Which pressure gives K3NaS2O8 (P-3m1) the wanted mean nearest-neighbour distance

At which pressure does the mean nearest-neighbour distance of K3NaS2O8 (P-3m1) reach 1.746 Å, within 0.003 Å? We answer this with PBEsol calculations in VASP. Runs are restricted to 0, 2.5, 5, 7.5 and 10 GPa, and no other settings can be requested.

A first run at 5 GPa yields 1.770 Å.

The value so far is too high. Since pressure usually brings the atoms closer together, the next setting is 7.5 GPa, which gives 1.758 Å.

A straight line through the last two runs reaches the target at about 10.0 GPa. The nearest available setting is 10 GPa, which gives 1.748 Å.

That meets the target of 1.746 Å: at 10 GPa, the result is 1.748 Å, after three runs.